For CsTlI2 (P-3m1), I look for the share of Tl replaced by In at which the band gap comes to 2.38 eV, within 0.02 eV, using PBEsol in GPAW 26.7.0. I relaxed the crystal structures beforehand with PBE, a different method from the one behind these values. Keep in mind that the setup allows 0, 25, 50, 75 and 100 % and nothing else.

My first run is at 75 %. It gives 2.31 eV. That is too low, and one run does not tell me which way to go, so I make a second run at 100 %. It gives 2.24 eV. A straight line through the last two results points to about 50 %. I run 50 %, the closest setting available, and it gives 2.39 eV. That is within the tolerance, and the search stops here.